We look for the biaxial strain in the (001) plane that brings the volume per atom of AlGa5P6 (Cm) to 21.34 Å³ (tolerance 0.06 Å³), calculating with PBEsol in ABINIT 10.8.3. Runs are only possible at the settings 0, +1.5, +3 and +4.5 %.

The first run, at +3 %, gives 20.97 Å³. Stretching a crystal usually gives it more volume. With the value so far too low, the search continues at +4.5 %, which yields 21.34 Å³. With this result inside the tolerance, the search is complete.